What biaxial strain in the (10-10) plane brings the minimum direct gap of GaInO3 (R32) to 3.403 eV? We accept anything within 0.006 eV and find it with GLLB-SC calculations in GPAW. Before any of this, the structures had already been relaxed with PBE. Keep in mind that runs are possible only at -2.25, -1.5, -0.75 and 0 %, and at no other setting.

The first run is at 0 %, and it gives 3.314 eV. Starting at the edge of the available settings gave a value below what we want. Nothing lies past that edge, so the search can only continue inward, with -0.75 %. That run gives 3.358 eV. If we draw a straight line through the last two points, it hits the target near -1.52 %. So we run at -1.5 %, the closest available setting, and get 3.399 eV. That is within the tolerance of the target, so the search ends here.